This search looks for the pressure that brings the lattice parameter c of K2TiCoO4 (Pmm2) to 6.81 Å within 0.01 Å, using VASP with PBEsol. Only the following settings are available for runs: 0, 4, 8 and 12 GPa.

We start at 0 GPa and get 7.09 Å. Running 4 GPa next gives 6.97 Å. This setting was chosen because the value was too high and pressure usually shortens the lattice parameters. Going by a straight line through the two latest results, the target should be at roughly 9.3 GPa. So we take 8 GPa, the nearest available, and obtain 6.88 Å. The last two results, joined by a straight line, point to about 11.1 GPa. Running at the nearest available setting, 12 GPa, gives 6.81 Å. That is close enough to 6.81 Å, and the search ends after four runs.

Here is the full list of runs described above, from first to last.

| pressure (GPa) | c (Å) |
|---|---|
| 0 | 7.09 |
| 4 | 6.97 |
| 8 | 6.88 |
| 12 | 6.81 |